# Searching crystals that contain sodium for a target band gap

Which of 13 crystals that contain sodium has a band gap of 1.330 eV, within 0.100 eV? We calculate the band gap candidate by candidate with r2SCAN in GPAW 26.7.0. Earlier calculations give the formation energy for every candidate, as the following table shows.

```
candidate,structure,formation energy (eV/atom)
NaBiTe2,R-3m,-0.64
NaLaTe2,R-3m,-1.66
Na2HgSe2,I4/mmm,-0.88
Na4Zn3HgAs4,I-42m,-0.46
Na3ScBr4F2,I4/mmm,-2.36
Na4Mg4SbP3,Cm,-0.55
NaLiAu2Ge2,Imm2,-0.35
Na3Bi,Fm-3m,-0.49
Na2S,antifluorite,-1.28
NaNO2,Imm2,-0.92
NaAgCl2,P3m1,-1.36
Na2PtH6,Fm-3m,-0.44
KNaCl2,P4/mmm,-2.12
```

Among crystals that contain sodium, a higher formation energy has mostly gone together with a smaller band gap in earlier results, and the search makes use of this.

For Na2HgSe2, the first candidate, we obtain a band gap of 1.450 eV. The result lies above the target. We move to a higher formation energy and choose NaBiTe2 (-0.64 eV/atom), which yields 1.393 eV. The result lies within the tolerance. We take this crystal as the answer and end the search.